This search goes through 9 crystals of space group I-4, calculating the band gap of each in turn with PBEsol in Quantum ESPRESSO, until one reaches 0.8 eV within 0.1 eV.

Each candidate's volume per atom, known from earlier calculations, is shown in the table.

```
candidate  volume per atom (Å³)
AlPS4                     21.82
ZnAgPO4                   13.43
Ge5SnN8                   11.88
ZrSnS4                    27.87
GaCuSiSe4                 22.52
GaCu2BTe4                 23.98
LiLaW2O8                  13.15
BPS4                      18.54
ZrSnSe4                   30.28
```

Among crystals of space group I-4, earlier results show that a larger volume per atom mostly goes with a smaller band gap, and the choice follows this. The first candidate is BPS4, and its band gap comes out as 2.2 eV. With the value too high, ZrSnSe4 is tried next for its larger volume per atom of 30.28 Å³. Result: 0.8 eV. That matches the target of 0.8 eV, so this is the crystal the search was looking for. Total: two runs.